### Finding the strain along [110] under uniaxial stress that gives BaTiO3 (P4mm) a target volume per atom

The task is to find the strain along [110] under uniaxial stress that gives BaTiO3 (P4mm) a volume per atom of 12.71 Å³, to within 0.01 Å³. The runs use PBEsol in VASP. Calculations are available only at the following settings: -2.4, -1.2, 0, +1.2 and +2.4 %.

We start at -2.4 % and obtain 12.57 Å³. So far the result is too low. It is known that stretching a crystal usually gives it more volume. The search therefore continues with -1.2 % and obtains 12.61 Å³. The last step did not go far enough. At 0 % the result is 12.66 Å³. From the last two runs, a linear estimate gives about +1.2 %. The closest available setting, +1.2 %, yields 12.71 Å³. This lies within the tolerance of the target, so the search ends after four runs.